Which biaxial strain in the (100) plane brings the in-plane stress of Si3GeSeN4O (P1) to -3.248 GPa? We accept results within 0.300 GPa. Each run is done with the chgnet package at the CHGNet 0.3.0+D3(BJ) level. The list of possible settings is fixed: -1.5, -0.75, +0.75 and +1.5 %. Runs at other settings are not possible.

Run 1 is at -0.75 % and gives -1.597 GPa.

The search stands at a value that is too high. It is known that more stretching needs more tensile stress. Following that, the next setting is -1.5 %. It gives -3.199 GPa. This matches -3.248 GPa within the tolerance. No further runs are needed.